# Finding the strain along [111] under uniaxial stress that gives SiGe5N8 (F-43m) a chosen minimum direct gap

The task is to find the strain along [111] under uniaxial stress at which SiGe5N8 (F-43m) has a minimum direct gap of 1.889 eV. A result within 0.020 eV counts. We use PBE+D3(BJ) in CP2K. All structures had already been relaxed with PBEsol. The calculations here used those structures. The available settings are 0, +1.5, +3 and +4.5 %. No values in between can be computed here.

Our starting point is +3 %. There the value is 1.796 eV.

Too low. We need a second point to see which way the value moves. At +1.5 % it is 1.887 eV.

This is close enough to the target of 1.889 eV. We stop here.